For Ti2AlN (P6_3/mmc), we look for the share of Ti replaced by Pb that gives a lattice parameter a of 2.9751 Å (within 0.0020 Å). Calculations with HSE06 in the unnamed plane-wave code will tell us. Our choice is limited to 0, 2.78, 6.25 and 25 %. Any other setting is outside what we can compute.

Our starting point is 25 %. There the value is 3.0704 Å. We started at the extreme setting. The value was too high. So we can only move in one direction, and 2.78 % comes next. It gives 2.9701 Å. We have the target trapped between 2.78 % and 25 %. The next run goes in the middle ground, at 6.25 %. It returns 2.9754 Å. That meets the tolerance. No further runs are needed.